At which strain along [001] under uniaxial stress does Ba2HfTiO6 (P4/mmm) reach a density of 7.392 g/cm³, within 0.006 g/cm³? This is determined by calculations with PET-OMAD-S in UPET. The data set contains runs at -1.5, -0.75, 0, +0.75 and +1.5 % and at no other settings.

The first run, at 0 %, gives 7.360 g/cm³. The current value is too low. Since stretching a crystal usually lowers its density, the next setting is -1.5 %, which gives 7.421 g/cm³.

A linear estimate based on the last two runs gives -0.79 %. The closest available setting is -0.75 %. It yields 7.390 g/cm³. The result matches 7.392 g/cm³ within the tolerance. The search ends after three runs.